The question is which biaxial strain in the (0001) plane brings the density of Bi2S3 (R-3m) to 6.261 g/cm³, within 0.008 g/cm³. Calculations with optB88-vdW in CP2K answer it. The available settings are -1.5, -0.75, 0, +0.75 and +1.5 %. No others can be run.

Run one is at 0 %. It gives 6.339 g/cm³. The value so far is too high. It is known that stretching a crystal usually lowers its density. This points to +0.75 %. The run there gave 6.298 g/cm³. Fitting a straight line to the last two points puts the target at about +1.43 %. The run at +1.5 %, the nearest option, gives 6.258 g/cm³. This meets the target of 6.261 g/cm³ within the tolerance. The search stops after three runs.